### Searching crystals that contain tungsten for a chosen mean nearest-neighbour distance

The goal is a mean nearest-neighbour distance of 2.453 Å, with a tolerance of 0.010 Å, among 10 crystals that contain tungsten. We work through them one by one with PBE+D3(BJ) calculations in the unnamed code.

We start with the mean atomic mass, which is known for all of them.

\begin{tabular}{lrr}
\hline
candidate & structure & mean atomic mass (u) \\
\hline
W4S3O5 & Cm & 76.0 \\
WSe3 & P4/nmm & 105.2 \\
NbW2MoS8 & Pmm2 & 67.8 \\
W2TeSe3 & P-6m2 & 122.0 \\
WMoS2O2 & P-6m2 & 62.7 \\
WSeS & R3m & 98.3 \\
TiWO4 & P-6m2 & 49.3 \\
ReW3Se3S5 & P3m1 & 94.6 \\
WMo3S8 & Cm & 60.7 \\
NbWSe2S2 & P3m1 & 83.1 \\
\hline
\end{tabular}

So for crystals that contain tungsten, the earlier results suggest a rule: when the mean atomic mass is higher, the mean nearest-neighbour distance is mostly larger too. We use that to pick candidates.

Let's begin with WMo3S8. Its mean nearest-neighbour distance is 2.401 Å.

Too low. We go to a higher mean atomic mass and take NbW2MoS8, whose mean atomic mass is 67.8 u. That gives 2.411 Å.

The linear estimate says a mean atomic mass of about 97.6 u. The best match left is WSeS, with 98.3 u, and it comes out at 2.451 Å.

That meets the target of 2.453 Å within the tolerance, so this crystal is the answer. The search took three runs.